Target: a density of 8.609 g/cm³ for TaNbMoP3 (P3m1), within 0.020 g/cm³. To get there, the biaxial strain in the (0001) plane is changed and each run is calculated in VASP with PBEsol. The available settings are -1, 0, +1 and +2 %, and no others can be run.

At +2 % the result is 8.307 g/cm³. So far the value is too low. Known from physics: stretching a crystal usually lowers its density. Next run uses 0 % and gives 8.512 g/cm³. A straight line through the last two runs reaches the target at about -0.9 %. The nearest available setting is -1 %, which gives 8.619 g/cm³. This meets the target of 8.609 g/cm³. Search ends.